The question is which shear strain between [0001] and [1-100] brings the minimum direct gap of ZrRuN2 (R-3m) to 1.77 eV, within 0.01 eV. Calculations with HSE06@PBE in GPAW 26.7.0 answer it. The crystal structures were relaxed beforehand with PBEsol. The available settings are limited to 0, +1.2, +2.4 and +3.6 %.

Run 1 at 0 % yields 1.89 eV. Run one sat at the edge of the available settings and came out too high. With one side left to search, +2.4 % is next. Result: 1.81 eV. A straight line through the last two runs reaches the target at about +3.6 %. The nearest available setting, +3.6 %, gives 1.77 eV. The result lies within tolerance. Total: three runs.

Runs, in order of execution:

```
strain (%)	minimum direct gap (eV)
0	1.89
2.4	1.81
3.6	1.77
```